# Finding a target surface energy among films with (11-20) faces

The task is to find a crystal with a surface energy of 2.06 J/m², within 0.10 J/m². There are 9 films with (11-20) faces to choose from. We calculate them one by one with PET-OMAD-S in UPET 0.3.1. We already have the mean nearest-neighbour distance for all candidates from earlier calculations. They are listed below.

| candidate | crystal structure | film | mean nearest-neighbour distance (Å) |
|---|---|---|---|
| HfSiC2(11-20) | R3m | 8.3 Å | 1.93 |
| AlInSbAs(11-20) | P3m1 | 6.5 Å | 2.54 |
| AlGa2Sb2P(11-20) | P3m1 | 8.4 Å | 2.49 |
| AlGaSbP(11-20) | R3m | 4.1 Å | 2.38 |
| Hf2AgN3(11-20) | R-3m | 8.2 Å | 2.05 |
| PdPtTe2(11-20) | R3m | 4.0 Å | 2.54 |
| AlInP2(11-20) | R3m | 4.0 Å | 2.35 |
| Mo2N(11-20) | R-3m | 4.4 Å | 2.00 |
| Zr4C3N(11-20) | R-3m | 6.6 Å | 2.13 |

Among films with (11-20) faces, a larger mean nearest-neighbour distance mostly goes with a lower surface energy. Earlier results show this. It guides our choice. The first candidate is AlGaSbP(11-20). Its surface energy comes out as 0.57 J/m². The result is too low. A crystal with a smaller mean nearest-neighbour distance should help. We choose Hf2AgN3(11-20), at 2.05 Å, and get 2.00 J/m². It is within the tolerance, so the search ends with this crystal.